The question considered here is the pressure at which CdS (zinc blende) attains a density of 4.73 g/cm³, with a tolerance of 0.02 g/cm³. Calculations with PBE, carried out in CP2K, are used to answer it. Calculations are available only at 0, 2, 4 and 6 GPa.

Starting at 0 GPa, the calculation gives 4.56 g/cm³. Because pressure raises the density, a value that is too low points to 4 GPa as the next setting. This run gives 4.87 g/cm³. A straight line through the two most recent results suggests the target near 2.2 GPa. The closest available setting is at 2 GPa, and there the value is 4.72 g/cm³. This lies within the tolerance, and no further runs are required.